## TaC (rock salt): pressure required for a target Grüneisen parameter

At which pressure does the Grüneisen parameter of TaC (rock salt) come to 1.92, within 0.01? This is determined with PBEsol in Quantum ESPRESSO 7.5. The accessible settings are limited to 0, 2.5, 5 and 7.5 GPa.

The calculation at 2.5 GPa comes first and gives 1.94. The result is above the target. To find the direction, a second run is made at 5 GPa, which gives 1.91. The target of 1.92 is thus met within tolerance, after two runs.